## Which of the crystals of three elements has the wanted formation energy

Which of 13 crystals of three elements has a formation energy of −1.88 eV/atom, within 0.08 eV/atom? We calculate the formation energy with PBEsol in the unnamed plane-wave code, one candidate at a time.

For every candidate, we already know the mean atomic mass, listed here:

```
candidate  structure  mean atomic mass (u)
NbTlO3          Pbcm                  69.1
Na2PdF4       P2_1/c                  32.6
ZrSi2O6         C222                  27.0
Ti2InAg         P4mm                  79.6
Nb3AlC2     P6_3/mmc                  55.0
Hf3MoN4         Cmmm                  85.9
ZrWGe2         P-6m2                 105.1
HgGeSb2          R3m                 129.2
ZnCr2O4     I4_1/amd                  33.3
NiPdSi4       P4/mmm                  46.2
Ti2N2O        Cmc2_1                  27.9
Sc3GaO         Pm-3m                  44.1
Ta2Si3Ge        Amm2                  86.5
```

Earlier results for crystals of three elements guide the search. In these crystals, the formation energy is mostly higher when the mean atomic mass is higher.

The search starts with Na2PdF4, whose formation energy comes out as −2.09 eV/atom. The value falls short, so the search moves to a higher mean atomic mass. ZnCr2O4, at 33.3 u, returns −1.89 eV/atom. That matches the target of −1.88 eV/atom, and the search stops after two runs.